Using GPAW 26.7.0 with LDA, we looked for the pressure at which InTe (rock salt) attains a density of 7.422 g/cm³, accepting results within 0.030 g/cm³. Runs are available at 0, 1.5, 3 and 6 GPa and at no other settings.

A first run at 0 GPa returns 7.172 g/cm³. The value so far is too low. Since pressure raises the density, the next run moved to 1.5 GPa, which gave 7.358 g/cm³.

We are closer now but not there yet, so we went on to 3 GPa and found 7.526 g/cm³. We could not find a setting within the tolerance of the target. The neighbouring settings 1.5 GPa and 3 GPa give results on either side of 7.422 g/cm³, and 1.5 GPa is the closer one at 7.358 g/cm³. A linear estimate between them reaches the target near 2.1 GPa.